The aim is to find, among 9 crystals of space group Imm2, one whose minimum direct gap is 1.616 eV within 0.040 eV. Candidates are done one at a time, with PBE+D3 in CP2K. For each candidate, the volume per atom is already known from earlier calculations. The values follow.

```
candidate     volume per atom (Å³)
MgZn2Te3                      30.2
ZnCd4Se5                      27.5
In2B3N5                        9.1
Ge2N2O                        14.0
Al4GaAs5                      23.3
ZnCd4Te5                      33.7
Al2Ga3Sb3As2                  27.1
Al3AsP2                       21.3
GaIn2P3                       24.1
```

Earlier results for crystals of space group Imm2 show that a larger volume per atom mostly goes with a smaller minimum direct gap. This guides the choice among the candidates.

GaIn2P3 goes first and gives 0.709 eV.

Since this falls short of the target, the search moves to a smaller volume per atom. Ge2N2O has 14.0 Å³ and gives 3.045 eV.

The linear estimate from the last two results is a volume per atom of about 20.2 Å³. Among the remaining candidates, Al3AsP2 is nearest, with 21.3 Å³. The result is 1.591 eV.

This is the crystal sought. The search took three runs.